Target: a minimum direct gap of 2.774 eV, within 0.100 eV. Candidates: 10 crystals of space group Cm. Each is calculated with SCAN in VASP 6.6.1, one at a time. Relaxation of the structures was done earlier with PBE, not with the method used here. For each candidate, the mean atomic mass is known in advance. The values are:

| candidate | mean atomic mass (u) |
|---|---|
| NbVO5 | 31.98 |
| In2SiGeO7 | 40.21 |
| AlGa2As3 | 65.20 |
| MgZnO2 | 30.42 |
| ZnPb4Te3S2 | 134.11 |
| In4AsP3 | 78.39 |
| Ga7InAs3P5 | 61.41 |
| Al3InO6 | 29.18 |
| Al5GaN6 | 24.06 |
| Cd5Pb3Te8 | 137.78 |

Earlier results for crystals of space group Cm show that those with a higher mean atomic mass mostly have a smaller minimum direct gap. This guides the choice.

1. The search begins with Cd5Pb3Te8. The calculated minimum direct gap is 1.341 eV.
2. To bring the value up, a crystal with a lower mean atomic mass is chosen. This is In4AsP3 (78.39 u), which gives 0.444 eV.
3. Contrary to the rule of thumb, the result for In4AsP3 moved away from the target. The mean atomic mass is not the only factor here. We go on. To bring the value up, a crystal with a lower mean atomic mass is chosen. This is Al5GaN6 (24.06 u), which gives 4.124 eV.
4. The linear estimate for the mean atomic mass is about 43.99 u. In2SiGeO7 comes closest among the remaining candidates, at 40.21 u. Result: 2.738 eV.

This meets the target. In2SiGeO7 gives 2.738 eV. The search took four runs.